SrPtSb (P-6m2): adjusting the biaxial strain in the (0001) plane to set the Fermi velocity

The question is at which biaxial strain in the (0001) plane the Fermi velocity of SrPtSb (P-6m2) reaches 5.973 ×10⁵ m/s, within 0.006 ×10⁵ m/s. I answered it with PBE+SOC calculations in VASP 6.6.1. Before these calculations, the structures had been relaxed with PBEsol. Calculations can only be done at -0.75, 0, +0.75 and +1.5 %.

The first run is at 0 % and gives 5.954 ×10⁵ m/s.

Too low, and one result says nothing about the direction. The next run, at +0.75 %, gives 5.878 ×10⁵ m/s.

This step took the value away from the target, so the next setting is -0.75 %, in the other direction. It gives 5.970 ×10⁵ m/s.

The value is acceptably close to 5.973 ×10⁵ m/s, so no further runs are needed.